The task in this entry is to find the pressure at which the minimum direct gap of RbPbI2Br (P4/mmm) comes to 0.886 eV, with a tolerance of 0.020 eV. I use LDA in FLEUR MaX-R8.1. Before these calculations I relaxed the crystal structures with a different method, PBE. I can only run calculations at the following settings: 0, 1, 2 and 3 GPa.

The first run, at 0 GPa, gives 1.370 eV.

I began at an extreme setting, and the value came out too high. That leaves the settings on a single side, and of these I take 1 GPa next. The result is 1.199 eV.

From the last two runs, a straight line points to about 2.8 GPa. At 3 GPa, the nearest available setting, the result is 0.893 eV.

This is within the tolerance, so I stop here.